Search over pressure for a chosen minimum direct gap of La2HfPbO6 (R-3)

Calculations with vdW-DF-cx in SIESTA 5.4.2 were used to find at which pressure the minimum direct gap of La2HfPbO6 (R-3) came to 2.748 eV, within 0.020 eV. Structural relaxation had been carried out earlier with a different method, PBE. Only the settings 0, 2, 4 and 8 GPa were open to calculation.

The run at 8 GPa came first and gave 2.373 eV. The value from the first run was too low, and that run had already used a setting at the limit of the range. This left settings on one side only. The run with 2 GPa gave 2.656 eV. From the last two runs, a linear estimate placed the target at roughly 0.0 GPa. The nearest setting available was 0 GPa, which gave 2.735 eV. This met the tolerance, and the search stopped after three runs.

The table below gives every run described above, in the order of execution.

| pressure (GPa) | minimum direct gap (eV) |
|---|---|
| 8 | 2.373 |
| 2 | 2.656 |
| 0 | 2.735 |